Using PET-MAD-S 1.6 in UPET 0.3.1, I searched for the share of As replaced by P at which Ca3AsN (Pnma) has a lattice parameter c of 6.695 Å, with a tolerance of 0.005 Å. For this part of the report, the only settings that could be modelled were 0, 25, 50, 75 and 100 %.

The first run, at 100 %, gives 6.593 Å. The first run used the setting at one end of the available range, and the value it gave was too low. This meant that only the settings on one side of it were left to try, so the next run used 75 %, which gave 6.624 Å. A linear estimate based on the last two runs gives about 18 %. The nearest available setting is 25 %, and there the result is 6.678 Å. A straight line through the last two runs reaches the target at about 9 %. The nearest available setting is 0 %, which gives 6.694 Å. This is within the tolerance, so the search ended here.

The table below lists all of the runs described above, in the order in which they were carried out.

| share replaced (%) | c (Å) |
|---|---|
| 100 | 6.593 |
| 75 | 6.624 |
| 25 | 6.678 |
| 0 | 6.694 |